**Using biaxial strain in the (010) plane to adjust the mean nearest-neighbour distance of TaVO5 (Pmn2_1)**

The question is this. At which biaxial strain in the (010) plane does the mean nearest-neighbour distance of TaVO5 (Pmn2_1) reach 1.7935 Å, within 0.0010 Å? We answer it with calculations using r2SCAN+D3(BJ) in the unnamed plane-wave code. Runs can only be made at -0.8, 0, +0.8 and +1.6 %.

Our first run is at +0.8 %. It yields 1.7847 Å.

Here the result is too low. Since stretching a crystal usually moves its atoms apart, we can tell where to look rather than guess. The next run uses +1.6 %, and it yields 1.7940 Å. That is close enough to 1.7935 Å, and we can stop here.